Which of 11 crystals that contain tellurium has a band gap of 1.02 eV, to within 0.06 eV? We calculate the band gap with PBEsol in the unnamed code, one candidate at a time. The formation energy of each candidate is known from earlier calculations and is listed below.

| candidate | formation energy (eV/atom) |
|---|---|
| SrCaTe2 (P4/mmm) | -1.682 |
| GaIn3Te4 (I422) | -0.212 |
| ZnSnPb2Te4 (P2/m) | -0.263 |
| MgHg4Te5 (I-4m2) | -0.273 |
| Zn3PbTe4 (P6_3mc) | -0.268 |
| MgZnTe2 (P-4m2) | -0.592 |
| MgZn4Te5 (I-4m2) | -0.476 |
| MnCdTeSe (Cm) | -0.269 |
| Zn3Te2Se (I-4m2) | -0.471 |
| Cd3Hg3Te3SeS2 (Cm) | -0.283 |
| MgZnTe2 (P-31m) | -0.464 |

In earlier results for crystals that contain tellurium, candidates with a higher formation energy have mostly had a smaller band gap, which points the search in a useful direction. Our first choice is Cd3Hg3Te3SeS2. Its band gap is 0.00 eV. Too low. The next candidate, MgZnTe2 (P-4m2), has a lower formation energy (-0.592 eV/atom) and gives 1.53 eV. The linear estimate from the last two results places the target near a formation energy of -0.489 eV/atom. The closest remaining candidate is MgZn4Te5, at -0.476 eV/atom, which yields 1.36 eV. Too high. The next candidate, MgZnTe2 (P-31m), has a higher formation energy (-0.464 eV/atom) and gives 0.00 eV. The result lies below the target. We therefore move to Zn3Te2Se, with a lower formation energy of -0.471 eV/atom, and obtain 1.03 eV. That matches 1.02 eV within the tolerance, so this crystal is the one sought, found after five runs.